This section searches for the biaxial strain in the (0001) plane that gives WMoS4 (P-6m2) a band gap of 1.35 eV, with a tolerance of 0.01 eV. All runs use HSE06@PBE, as implemented in GPAW. Before these calculations, all structures had been relaxed with PBE+D3(BJ). The available settings are limited to -3, -1.5, 0, +1.5 and +3 %.

The first run, at -1.5 %, gives 1.32 eV.

Being below the target, this result alone does not show which way to move. A run at +1.5 % gives 1.26 eV.

The last two runs, joined by a straight line, point to about -3.0 %. At -3 %, the nearest available setting, the result is 1.37 eV.

No setting meets the target. The target lies between the results for the neighbouring settings -3 % and -1.5 %, but neither is within the tolerance. The closest is -3 %, with 1.37 eV. Linear interpolation between the two results reaches 1.35 eV at about -2.4 %.